**The mean nearest-neighbour distance of CdS (wurtzite) as a function of pressure: locating a target value**

Our question concerns CdS (wurtzite): which pressure yields a mean nearest-neighbour distance of 2.495 Å within 0.002 Å? We proceed by running Stillinger-Weber calculations in LAMMPS. Since calculations could be done at 0, 1, 2, 3 and 4 GPa only, the question must be answered among these values.

Starting at 1 GPa, we find 2.513 Å. 2 GPa is the next choice: the value is too high, and pressure usually brings the atoms closer together. It yields 2.500 Å. The step helped but was too small, so we continue to 3 GPa and find 2.488 Å. So the search ends without a match. Between 2 GPa and 3 GPa the result passes through 2.495 Å, but neither setting lands within the tolerance. The nearer is 2 GPa (2.500 Å). Interpolating linearly, the target would be met at about 2.4 GPa.